This section searches 10 films with (11-20) faces that contain bismuth for an electron affinity of 3.56 eV, with a tolerance of 0.08 eV. The calculations use PBEsol in Quantum ESPRESSO and proceed candidate by candidate.

Previous calculations supply the band gap for all candidates. They are listed below.

| candidate | crystal structure | film | band gap (eV) |
|---|---|---|---|
| CaMg2Bi2(11-20) | P-3m1 | 9.5 Å | 0.619 |
| Al4Ga2Bi3Sb3(11-20) | – | 9 Å, Bi at the surface | 0.453 |
| LiBiO3(11-20) | R-3c | 10.8 Å | 0.171 |
| MgTiBi2O6(11-20) | R-3 | 5.6 Å | 3.106 |
| SrHfBiSb(11-20) | R3m | 4.3 Å | 0.746 |
| AgBiPI(11-20) | R3m | 8.1 Å | 0.719 |
| Y2ScBiN4(11-20) | – | 8 Å, Bi at the surface | 1.261 |
| GaBiO3(11-20) | R3c | 11.0 Å | 2.392 |
| NaBiSe2(11-20) | R3m | 7.4 Å | 1.465 |
| NaBiS2(11-20) | R-3m | 8.0 Å | 1.788 |

Among films with (11-20) faces that contain bismuth, a larger band gap has in earlier results mostly gone together with a smaller electron affinity. The search draws on this tendency. For Al4Ga2Bi3Sb3(11-20), the first candidate, the calculation yields 3.89 eV. The value lies above the target. A larger band gap is called for, and CaMg2Bi2(11-20), at 0.619 eV, gives 3.50 eV. The result falls within the tolerance around the target. This crystal is therefore the one looked for, found after two runs.